Problem: at which pressure does the mean nearest-neighbour distance of WSiO5 (I4mm) reach 1.741 Å, within 0.001 Å? Calculations with vdW-DF2 in SIESTA answer this. Only the following settings are available for calculation: 0, 1.5, 3 and 6 GPa.

A first calculation at 0 GPa returns 1.748 Å. The value so far is too high. Since pressure usually brings the atoms closer together, the next run uses 3 GPa. It gives 1.735 Å. A line through the last two points meets the target at about 1.6 GPa. The run at 1.5 GPa, the nearest setting, yields 1.742 Å. The tolerance is met, so no further run is needed.